We search 15 crystals that contain germanium for one with a minimum direct gap of 2.59 eV to within 0.10 eV, computing each candidate in turn with r2SCAN in VASP. These calculations start from structures relaxed with rev-vdW-DF2.

For all candidates, the mean atomic mass is available beforehand:

| candidate | structure | mean atomic mass (u) |
|---|---|---|
| TiGeO4 | P-4m2 | 30.7 |
| GeSnSeS | P2_1/m | 75.6 |
| ScGeSb3Te7 | P3m1 | 114.7 |
| GeBiSbSe4 | Cm | 102.8 |
| Mg3GeO4 | Cm | 26.2 |
| YGeSb3Te7 | P3m1 | 118.3 |
| GeSn7O8 | Cm | 64.5 |
| SiGeO4 | P-4m2 | 27.5 |
| Sc2Ge2S5 | P-3m1 | 43.9 |
| MgGeO2 | Cm | 32.2 |
| ZnGe2Sn3O6 | P4mm | 55.2 |
| Ge3SnTe4 | Pm | 105.9 |
| GeBiSbTe4 | Pm | 130.5 |
| ZnGe2SnO4 | I4mm | 49.2 |
| MgGe2O3 | P4mm | 36.3 |

The choice of the next candidate follows a trend seen in earlier results for crystals that contain germanium: a higher mean atomic mass mostly accompanies a smaller minimum direct gap.

1. The search begins with Sc2Ge2S5. Its calculated minimum direct gap is 1.11 eV.
2. To raise the result, the search moves to a lower mean atomic mass with Mg3GeO4 (26.2 u), which gives 2.96 eV.
3. Linear estimation gives a mean atomic mass of about 29.7 u for the target. Among the candidates left, TiGeO4 lies nearest at 30.7 u, and its result is 2.52 eV.

This crystal meets the target of 2.59 eV within the tolerance, so the search stops here.